At which pressure does MgTi2O5 (Cmcm) reach a mean nearest-neighbour distance of 1.8844 Å, within 0.0010 Å? We answer this with PBEsol calculations in ABINIT 10.8.3. The available settings are 0, 3, 6 and 9 GPa, and runs are limited to these.

Starting at 9 GPa, the calculation yields 1.8620 Å. It is known that pressure usually brings the atoms closer together. As the current value is too low, the search moves to 3 GPa and obtains 1.8761 Å. The linear estimate from the last two runs is about -0.5 GPa. At 0 GPa, the nearest setting available, the result is 1.8839 Å. This lies within the tolerance of the target, so the search ends after three runs.